Search for a target minimum optical phonon frequency among crystals of space group I-42m

Which of 14 crystals of space group I-42m has a minimum optical phonon frequency of 272 cm⁻¹, within 10 cm⁻¹? To answer this, the minimum optical phonon frequency is calculated for one candidate at a time with PET-OMat-S in UPET.

Earlier calculations give the bulk modulus of each candidate, as listed below.

```
candidate   bulk modulus (GPa)
Co4PtRuSi6              179.45
MgCd2HgS4                52.73
Li2Cu2MoS4               47.60
Mg3BeO4                 130.75
Al2GaBN4                214.66
Rb3SbSe4                 11.90
TaCu3Se4                 64.77
Mg2InCuS4                59.61
Li2Cu2SnS4               44.21
NaGa2CuTe4               34.21
NaAlHg2S4                44.77
TiCoCu2Se4               68.13
CoCu2SiTe4               49.25
BaLi2SnSe4               30.07
```

Among crystals of space group I-42m, a higher bulk modulus has mostly gone with a higher minimum optical phonon frequency in earlier results. The choice of candidate follows this.

First in line is BaLi2SnSe4. Its calculated minimum optical phonon frequency is 60 cm⁻¹.

This is too low, so a crystal with a higher bulk modulus comes next: Co4PtRuSi6, whose bulk modulus is 179.45 GPa. It gives 84 cm⁻¹.

Too low a result leads to Al2GaBN4, a candidate with a higher bulk modulus (214.66 GPa). The calculation gives 266 cm⁻¹.

With this value inside the tolerance, the search is complete after three runs.